### Adjusting strain along [010] under uniaxial stress to reach a target maximum zone-centre phonon frequency without LO shift in Mg5Zn2O7 (C2/m)

We want the strain along [010] under uniaxial stress at which Mg5Zn2O7 (C2/m) has a maximum zone-centre phonon frequency without LO shift of 571 cm⁻¹, to within 1 cm⁻¹. The runs below use PBEsol in the unnamed code. Only the settings 0, +1.5, +3 and +4.5 % can be used here, so any value in between has to be judged from these runs.

Run 1 is at 0 % and yields 567 cm⁻¹. Starting from an extreme setting, the first result was too low. Settings on that side are exhausted by definition, so we move inward to +1.5 %. The result there is 571 cm⁻¹. That meets the target within the tolerance, which ends the search after two runs.